Target: a density of 5.977 g/cm³ for Sn6Te2Se3S (C2/m), to within 0.010 g/cm³, by varying the biaxial strain in the (001) plane. Calculations were done with PET-OMat-S in UPET 0.3.1. Calculations can only be run at the following settings: -2.4, -1.2, 0, +1.2 and +2.4 %.

At 0 % the result is 5.905 g/cm³.
The current value is too low. As stretching a crystal usually lowers its density, −1.2 % is the sensible next step, and it gives 5.973 g/cm³.
That is within the tolerance of the target, so the search stops here.